The task is to find the share of Si replaced by Sn that gives Si3GeO8 (Pmmm) a volume per atom of 8.55 Å³ within 0.20 Å³. Each run is a PBE calculation in VASP 6.6.1. Calculations can only be done at 0, 33.3, 66.7 and 100 %.

At 66.7 %, the first calculation gives 10.69 Å³.

That is too high, and one run does not show which way to go, so the second run is at 100 %. It gives 11.93 Å³.

A linear estimate from the last two points puts the target near 9 %. The closest setting that can be run is 0 %, and it gives 8.46 Å³.

That result is within the tolerance of the target, which ends the search.